The aim of this search is to find the strain along [110] under uniaxial stress at which the volume per atom of TiAl3 (Cu3Au type) reaches 15.29 Å³, within 0.01 Å³. Each setting is checked by a calculation with PBEsol in SIESTA. The available settings are -3, -2, -1 and 0 %, and runs at any other setting are not possible.

The initial run is made at 0 % and returns 15.48 Å³. It is known that stretching a crystal usually gives it more volume. With the value so far too high, the workflow continues on the side this indicates and calculates −2 %, which yields 15.29 Å³. This meets the target within the allowed tolerance, and the search ends with two runs in total.